Which of 12 crystals of space group Pm has a longitudinal speed of sound of 4.923 km/s, within 0.100 km/s? The longitudinal speed of sound is calculated with MACE-MPA-0 in MACE 0.3.16, one candidate at a time.

Earlier calculations give the mean nearest-neighbour distance for each candidate, as listed below.

| candidate | mean nearest-neighbour distance (Å) |
|---|---|
| MgCdSn2O4 | 2.1066 |
| Pd3PtSi3Ge | 2.4603 |
| Cu3AgPt2 | 2.6277 |
| Fe6Ni2As3P | 2.2992 |
| AlGaIn6P8 | 2.5077 |
| TiTaWN3 | 2.1516 |
| ZrSi3Ge2N8 | 1.7900 |
| ZrSi4Sn3S2O14 | 1.7472 |
| ZrHfTiVO8 | 1.8912 |
| Ba2Sc4ZrNbO12 | 2.1562 |
| NiPd2PtGe4 | 2.4707 |
| In6As5P | 2.6454 |

In crystals of space group Pm, as earlier results show, the longitudinal speed of sound mostly falls as the mean nearest-neighbour distance rises: a larger mean nearest-neighbour distance goes with a lower longitudinal speed of sound. This guides the search. Cu3AgPt2 is calculated first. The result is 4.232 km/s. Too low. The search moves to a smaller mean nearest-neighbour distance and takes Pd3PtSi3Ge (2.4603 Å). Its result is 4.895 km/s. This crystal meets the target, which ends the search after two runs.